To establish the thickness of a film with (11-20) faces that gives Ti2CO (R-3m) a surface energy of 2.910 J/m² (tolerance 0.006 J/m²), a series of PBEsol calculations was performed with Quantum ESPRESSO 7.5. Runs are available at 4.5, 6, 7.5 and 9 Å and at no other settings.

We began at 6 Å, which yielded 2.936 J/m². With the value too high and only one run available, the direction was uncertain, so a second calculation was carried out at 4.5 Å. It gave 2.965 J/m². The last step moved in the wrong direction, so the next calculation was made on the other side, at 9 Å. It gave 2.838 J/m². The results at 6 Å and 9 Å bracket the target. A run at the intermediate setting 7.5 Å yielded 2.912 J/m². With this value inside the tolerance, the search was concluded.